The aim is to find the biaxial strain in the (010) plane at which the density of Ga8GeSnO16 (P-1) reaches 5.708 g/cm³, within 0.010 g/cm³. Calculations with r2SCAN in VASP are used to answer this. Because the runs were restricted to -3, -2, -1 and 0 %, intermediate settings are not considered here.

The search begins at 0 %, where the result is 5.685 g/cm³. It is known that stretching a crystal usually lowers its density. With the current value too low, the search therefore continues at −1 %, where the result is 5.733 g/cm³. The target 5.708 g/cm³ falls between the results for −1 % and 0 %, which are adjacent settings. Both miss the tolerance. Closest: 0 %, at 5.685 g/cm³. A straight line between the two results crosses the target near −0.5 %.